**SiO2 (rutile): finding the share of O replaced by H that gives the wanted maximum gap near the Fermi level**

We want the maximum gap near the Fermi level of SiO2 (rutile) to be 3.99 eV, give or take 0.20 eV. The setting we change is the share of O replaced by H. Each run is an HSE06 calculation in VASP. Keep the available settings in mind. They are 0, 6.25, 12.5 and 25 %, and nothing in between.

The first try is at 25 %, and it gives 3.36 eV. Since the first setting was at the end of the list and gave a value that is too low, the remaining settings all lie on one side. We take 12.5 %. The result is 4.00 eV. Good, that is within the tolerance. No more runs are needed.